Which pressure gives SrSc2HfO6 (Imm2) the wanted minimum direct gap

The task was to set the pressure so that SrSc2HfO6 (Imm2) had a minimum direct gap of 3.905 eV, within 0.007 eV. Calculations with PBEsol in VASP answered it. The available settings were 0, 4, 8 and 16 GPa. No others could be used.

At 0 GPa, the first run gave 3.860 eV. The first run had used the setting at one end of the range. Its result was too low. Only settings on one side were left. The next was 4 GPa. It gave 3.901 eV. This was within the tolerance. The search stopped.